## Tuning the strain normal to the plane of Mn3SnC (Pm-3m) by biaxial strain in the (001) plane

This section finds, by PBE calculations in VASP, the biaxial strain in the (001) plane at which the strain normal to the plane of Mn3SnC (Pm-3m) comes within 0.1 % of -0.5 %. Calculations are available only at -2, -1, +1 and +2 %.

At +2 %, the calculation yields -1.1 %. It is known that a crystal that is stretched in a plane usually gets thinner across it. As the value so far is too low, the search continued with +1 %. The result was -0.5 %. This meets the target within the tolerance. No further runs were made.